The aim is to set the biaxial strain in the (0001) plane so that Ga3As2P (P3m1) reaches a volume per atom of 23.0 Å³, to within 0.1 Å³. Calculations with PBE in VASP are used for this. Bear in mind that the runs are limited to -1.5, -0.75, 0, +0.75 and +1.5 %.

At 0 %, the starting point, the value is 22.7 Å³. The current value is too low. It is known that stretching a crystal usually gives it more volume. This points towards +1.5 %, which gives 23.3 Å³.

On a straight line through the last two results, the target lies at about +0.75 %. At +0.75 %, the nearest available setting, we get 23.0 Å³. This meets the target of 23.0 Å³. We stop here.